# Matching a set mean nearest-neighbour distance within crystals of space group P-6m2

Using PBE+D3(BJ) in CP2K, the mean nearest-neighbour distance is calculated candidate by candidate until one of the 13 crystals of space group P-6m2 comes within 0.060 Å of 2.024 Å. The mean atomic mass is already known for every candidate and is listed below.

| candidate | mean atomic mass (u) |
|---|---|
| ZnGeN2 | 41.5 |
| Rb4PCl | 68.0 |
| AgAu2Ge | 143.6 |
| AlBAsN | 31.7 |
| InTe | 121.2 |
| BaAlSi | 64.1 |
| Rb4PBr | 75.5 |
| MgSiN2 | 20.1 |
| GaBAsN | 42.4 |
| AgAu2Sb | 155.9 |
| Ga2TeS | 74.8 |
| GaBSbN | 54.1 |
| GaInSe2 | 85.6 |

Among crystals of space group P-6m2, a higher mean atomic mass has mostly gone with a larger mean nearest-neighbour distance in earlier results, and the search uses this as a guide.

The search begins with InTe, which gives 2.832 Å. The result exceeds the target. Moving to a lower mean atomic mass, the next candidate is BaAlSi (64.1 u), which gives 2.833 Å. The result for BaAlSi moved away from the target, against the rule of thumb, so mean atomic mass is not all that counts. The search goes on. With the result too high, MgSiN2 follows, having a lower mean atomic mass of 20.1 u. It gives 1.870 Å. Following a straight line through the previous two results, a mean atomic mass of about 27.1 u should hit the target. The candidate nearest to that is AlBAsN (31.7 u), giving 1.876 Å. With the result too low, GaBAsN follows, having a higher mean atomic mass of 42.4 u. It gives 1.903 Å. Too low. The search turns to GaBSbN, whose mean atomic mass of 54.1 u is higher, and finds 2.028 Å. With this result, the search has found its crystal.